MEAM calculations in LAMMPS 22 Jul 2025 are used to find the biaxial strain in the (001) plane at which the minimum optical phonon frequency of NiCu2 (I4/mmm) equals 146.48 cm⁻¹ to within 0.40 cm⁻¹. Runs are available at -0.8, 0, +0.8 and +1.6 % and at no other settings.

Starting at −0.8 %, we get a result of 137.89 cm⁻¹. With the starting setting at the edge of what is available and its result below the target, the search can only proceed in one direction. It moves to 0 %, where the calculation returns 140.80 cm⁻¹. Fitting a straight line through the last two runs, we expect the target near +1.56 %. The closest setting available is +1.6 %, and there the result is 146.48 cm⁻¹. This is within the tolerance, so the search is complete.

All runs discussed so far are collected in the following table, in the order they were carried out.

```json
[
  {"strain (%)": -0.8, "min. optical phonon at Γ (cm⁻¹)": 137.89},
  {"strain (%)": 0, "min. optical phonon at Γ (cm⁻¹)": 140.80},
  {"strain (%)": 1.6, "min. optical phonon at Γ (cm⁻¹)": 146.48}
]
```